At which biaxial strain in the (010) plane does the mean nearest-neighbour distance of Al2Sn (Immm) reach 2.8901 Å, within 0.0010 Å? We answer this with PET-OMAD-S calculations in UPET 0.3.1. Only the settings -1.6, -0.8, 0, +0.8 and +1.6 % are available for runs.

The first run, at 0 %, gives 2.9046 Å.

So far the result is too high. We know that stretching a crystal usually moves its atoms apart. This points to −1.6 % as the next setting, which gives 2.8904 Å.

The deviation from the target of 2.8901 Å is within the tolerance, so no further runs are needed.